Using VASP 6.6.1 at the PBEsol level, we searched for the pressure giving NiSe (NiAs type) a mean nearest-neighbour distance of 2.465 Å, within 0.002 Å. Only 0, 2.5, 5 and 7.5 GPa can be used as settings for the runs.

Starting at 5 GPa, we obtain 2.437 Å. So far the result is too low, and pressure usually brings the atoms closer together. That points to 0 GPa, which gives 2.464 Å. That meets the tolerance, and the search finishes after two runs.